Goal: find one of 12 crystals of space group R3m with a minimum direct gap of 0.5 eV, within 0.1 eV. Candidates are calculated one by one with PBE in VASP 6.6.1. Structure relaxation was done with PBEsol prior to the calculations listed here. The table lists the mean atomic mass of each candidate. These values are already known.

```
candidate   mean atomic mass (u)
TiSiC2                     24.99
Hf2NiPtGe2                126.00
Ga3AlAs4                   66.98
Si3CO8                     18.69
GePb4Te4Se                149.08
GaAlAs2                    61.64
Ga3In2P5                   59.37
AlGa6As4P3                 59.85
Be3CdSeS3                  39.32
GaAlN2                     31.18
ZrSnO3                     51.59
TiSnPb2O6                  67.70
```

For crystals of space group R3m, earlier results link the two properties. Those with a higher mean atomic mass mostly have a smaller minimum direct gap. The next candidate is chosen on this basis. First we calculate Ga3AlAs4. The minimum direct gap is 0.7 eV. The result is above the target. Next is TiSnPb2O6, whose mean atomic mass is higher, at 67.70 u. It gives 2.7 eV. TiSnPb2O6 goes the wrong way. The mean atomic mass alone does not decide the result. We continue. Since the value is above the target, a crystal with a higher mean atomic mass is chosen next. This is Hf2NiPtGe2 (126.00 u), which gives 1.3 eV. Too high. We pick a candidate with a higher mean atomic mass, GePb4Te4Se (149.08 u). The result is 0.5 eV. The search is complete. This is the crystal it was looking for.